Objective: identify which of 11 crystals that contain aluminium has a mean nearest-neighbour distance of 2.4023 Å, within 0.0200 Å. The mean nearest-neighbour distance is calculated for one candidate at a time with r2SCAN in VASP.

Candidates and their known mean atomic mass:

| candidate | structure | mean atomic mass (u) |
|---|---|---|
| Al3GaSb3As | R3m | 73.86 |
| Be2AlNi3 | P-3m1 | 36.85 |
| Ti2AlW | P4_2/mmc | 76.64 |
| Al4Co2AgRu | I4/mmm | 54.34 |
| Al2In3AsP2N2 | Pm | 56.33 |
| Al3SbP2 | P3m1 | 44.11 |
| TiAl2PbO6 | I-42m | 40.50 |
| Al8Pt3Ru5 | Pm-3m | 81.65 |
| Al2Cu5Pt | R-3m | 70.85 |
| YScAlN3 | Imm2 | 33.81 |
| Al4NiRu | R-3m | 44.62 |

The choice is guided by earlier results for crystals that contain aluminium: in these, the mean nearest-neighbour distance is mostly larger where the mean atomic mass is higher.

Starting with Be2AlNi3, the calculation yields a mean nearest-neighbour distance of 2.2831 Å. To raise the result, Al4NiRu is chosen, whose mean atomic mass is higher (44.62 u). Its value is 2.4642 Å. Linear estimate: target at mean atomic mass ≈ 41.96 u. Nearest remaining candidate: TiAl2PbO6, mean atomic mass 40.50 u. Result: 1.9695 Å. Joining the last two results by a straight line gives a mean atomic mass of about 44.10 u for the target. The closest candidate left is Al3SbP2, at 44.11 u, which yields 2.4148 Å. This is the crystal that was looked for. No further candidates are examined.